## Finding the biaxial strain in the (100) plane that gives MgZn3Cd2O6 (Cm) a target strain normal to the plane

The target here is a strain normal to the plane of -1.07 % for MgZn3Cd2O6 (Cm), accepted within 0.20 %. Runs at different values of the biaxial strain in the (100) plane are calculated with SevenNet-l3i5 in SevenNet until one meets it. No run can be made at settings other than -2, -1, +1 and +2 %.

Starting at -1 %, the calculation returns 1.18 %. A result that is too high can be corrected with a known relation, namely that a crystal that is stretched in a plane usually gets thinner across it. Following it, the search continues at +1 %, which gives -1.18 %. This value matches -1.07 % within the tolerance, which ends the search. From an interpolation between the calculated runs, the value of exactly -1.07 % corresponds to about +0.91 %.